We search 9 crystals of space group P4_2/nmc for one with a band gap of 1.84 eV (to within 0.09 eV), calculating candidates one by one with PBE+D3(BJ) in VASP.

Earlier calculations give the mean nearest-neighbour distance of each candidate, listed below.

| candidate | mean nearest-neighbour distance (Å) |
|---|---|
| ZrS2 | 2.5396 |
| SiS2 | 2.1525 |
| PbS2 | 2.5516 |
| ZnCl2 | 2.2896 |
| CdCl2 | 2.5279 |
| HgI2 | 2.8384 |
| ZrSe2 | 2.6790 |
| MnCl2 | 2.3616 |
| SnS2 | 2.4278 |

Since earlier results for crystals of space group P4_2/nmc mostly pair a larger mean nearest-neighbour distance with a smaller band gap, we choose candidates accordingly.

The first result, for SnS2, is 0.91 eV. The value is too low, and ZnCl2, having a smaller mean nearest-neighbour distance of 2.2896 Å, is therefore examined. It gives 3.80 eV. Drawing a straight line through the latest two results gives a mean nearest-neighbour distance of about 2.3833 Å. We calculate MnCl2 (2.3616 Å) and obtain 1.80 eV. This is the crystal we were after, which completes the search.